My goal was a volume per atom of 28.36 Å³ for LuSnPBr (R3m), within 0.03 Å³, by adjusting the strain along [0001] under uniaxial stress. I did the calculations in the unnamed code at the rVV10 level. I can't choose the setting freely. The runs can be done at -1.5, -0.75, 0, +0.75 and +1.5 % and at no other values.

I began with -1.5 %, which gave 27.79 Å³. The value so far was too low. Since stretching a crystal usually gives it more volume, I knew which side to go to, and the next run at 0 % gave 28.06 Å³. A straight line through the last two runs reaches the target at about +1.67 %. The nearest setting I could use was +1.5 %, and it gave 28.36 Å³. This is close enough to 28.36 Å³, and the search ended with that run.